The goal is the biaxial strain in the (010) plane at which TiNi4W (C2/m) has a strain normal to the plane of −1.66 %, to within 0.20 %. Each run uses PBE in VASP 6.6.1. The available settings are -2, -1, +1 and +2 %. No others can be computed.

The first run, at −2 %, gives 2.94 %.

The result is too high, and a crystal that is stretched in a plane usually gets thinner across it. So −1 % is the next setting. It yields 1.30 %.

Assuming a straight line through the last two runs, the target falls at about +0.8 %. The nearest setting, +1 %, gives −1.13 %.

The direction was right, the step too small. Next is +2 %, which gives −2.17 %.

Result of the search: no setting fits. −1.66 % sits between the values for the neighbours +1 % and +2 %, and both are too far off. The nearer is +2 %, at −2.17 %. Joining the two results by a straight line gives about +1.5 %.